Which of 14 crystals that contain arsenic has a density of 4.33 g/cm³, within 0.20 g/cm³? The density is calculated with LDA in GPAW 26.7.0, one candidate at a time.

The mean atomic mass of every candidate is already known and is listed below.

| candidate | mean atomic mass (u) |
|---|---|
| Al6As5N (P31m) | 45.88 |
| In2AsP (I-42d) | 83.88 |
| Al2InBAs4 (Pm) | 59.91 |
| AlGaSbAs (I2_12_12_1) | 73.35 |
| Ru2SiAs (Heusler) | 76.29 |
| MoAs (I4_1md) | 85.44 |
| Al2InSb2As (Imm2) | 81.20 |
| LiAsSe2 (R3m) | 59.95 |
| CaNi2As2 (I4/mmm) | 61.46 |
| TaAsCl (P-6m2) | 97.11 |
| GaIn7As8 (Pm) | 92.05 |
| GaIn3As3P (Pmm2) | 83.74 |
| Mg3SbAs (C2/m) | 53.92 |
| PdPtAs4 (P2_1/c) | 100.20 |

Earlier results for crystals that contain arsenic show that those with a higher mean atomic mass mostly have a higher density. This guides the choice. Our first choice is Al6As5N, and its density is 3.87 g/cm³. To bring the value up, we pick a crystal whose mean atomic mass is higher: Mg3SbAs, at 53.92 u. The result is 3.94 g/cm³. From a straight line through the two latest results, we expect the target near a mean atomic mass of 98.71 u. The nearest remaining candidate is PdPtAs4, with 100.20 u, which gives 9.52 g/cm³. A linear estimate based on the last two results points to a mean atomic mass of about 57.15 u. We take Al2InBAs4, whose mean atomic mass of 59.91 u is closest among those left, and get 4.76 g/cm³. The search therefore ends without a match. Taken together, the results so far and the rule that guided the search place the mean atomic mass of the wanted crystal between 53.92 u and 59.91 u, yet none of the untried candidates falls in that range. The nearest value came from Mg3SbAs, at 3.94 g/cm³. This conclusion rests on four runs.